Goal: a lattice parameter a of 3.89 Å for TiO2 (I4_1/amd), within 0.01 Å, by adjusting the share of Ti replaced by Sn. All runs use PET-OMat-S in UPET 0.3.1. Calculations can be run at 0, 25, 50, 75 and 100 %, but not at values in between or beyond these.

The run at 0 % comes first and gives 3.81 Å. Because the first run, at the end of the range, gave a value that was too low, I could only move in one direction. I chose 25 % and obtained 3.84 Å.

The straight line through the last two results crosses the target at about 67 %. At the nearest setting, 75 %, I get 3.97 Å. Drawing a straight line through the last two points, I expect the target at about 44 %. The run at 50 %, the nearest setting, gives 3.88 Å. The search is complete after four runs, as the result falls within the tolerance.